The volume per atom of SnSiO4 (C2) is to be brought to 18.734 Å³, within 0.070 Å³, by adjusting the biaxial strain in the (010) plane. All runs use PBE in VASP. Calculations are available only at the following settings: -2.4, -1.2, 0, +1.2 and +2.4 %.

The search begins at -2.4 %, which gives 17.740 Å³. At this stage the result is too low. It is known that stretching a crystal usually gives it more volume. The search therefore moves to -1.2 %, where the value is 18.079 Å³. On a linear estimate from the last two runs, about +1.1 % is required. The run at +1.2 %, closest to this, gives 18.747 Å³. With this result inside the tolerance, the search stops.